## Target degree of spin polarisation near the Fermi level within crystals of two elements: candidate search

Sought is the crystal among 14 crystals of two elements with a degree of spin polarisation near the Fermi level of 58.07 %, within 3.00 %. The degree of spin polarisation near the Fermi level is calculated one candidate at a time with PBE in Quantum ESPRESSO 7.5. Values of volume per atom already calculated for the candidates are collected in the following table.

| candidate | structure | volume per atom (Å³) |
|---|---|---|
| Ni2Pd | P-3m1 | 12.6 |
| MnAu4 | I4/m | 17.3 |
| CrO2 | P4_2/mnm | 9.6 |
| IrRu | CsCl type | 14.7 |
| CoGe | CsCl type | 12.6 |
| CoO | P4_2/mmc | 9.7 |
| CoCu | P4/nmm | 11.4 |
| MnNi2 | I4/mmm | 11.8 |
| Co3Ru | P-6m2 | 11.8 |
| NiAu | WC type | 14.7 |
| CoAs | Pnma | 13.6 |
| FeNi3 | Cu3Au type | 11.1 |
| Fe3Ni2 | C2/m | 11.5 |
| TiIn | CsCl type | 19.4 |

The choice is guided by a trend seen in earlier results for crystals of two elements: as the volume per atom rises, the degree of spin polarisation near the Fermi level mostly falls.

The first candidate is Co3Ru, with a degree of spin polarisation near the Fermi level of 32.16 %. The result is too low. CrO2, whose volume per atom is smaller at 9.6 Å³, follows and gives 100.00 %. A linear estimate from the last two results places the target near a volume per atom of 11.0 Å³. The closest remaining candidate, FeNi3 at 11.1 Å³, yields 58.83 %. With three runs made in total, this crystal is identified as the one sought.